**A search over crystals that contain gallium for a chosen value of effective electron mass**

Among 9 crystals that contain gallium, we look for one with an effective electron mass of 0.235 mₑ, within 0.020 mₑ. The effective electron mass is calculated with r2SCAN in VASP for one candidate after another. The crystal structures used here had been relaxed beforehand with PBE. We start from values of minimum direct gap that were already calculated for every candidate:

```
candidate   structure  minimum direct gap (eV)
La2AlGaO6         R-3                     4.98
Al2GaP2N        I-4m2                     0.74
Ga3AlAs4         Amm2                     0.84
Al2GaN3          Immm                     3.33
Ga2In3AsP4        R3m                     0.73
ScAlGa2N4        P3m1                     2.77
Mg2Ga2O5       P2_1/m                     3.11
Al4Ga3As7         R3m                     1.22
GaBiO3           R-3c                     2.86
```

A useful guide comes from earlier results for crystals that contain gallium. Those with a larger minimum direct gap mostly have a larger effective electron mass, so we pick candidates with this in mind.

Starting with Mg2Ga2O5, we obtain 0.346 mₑ. Since we are above the target, we choose a crystal with a smaller minimum direct gap. ScAlGa2N4, at 2.77 eV, gives 0.242 mₑ. This crystal meets the requirement, which completes the search.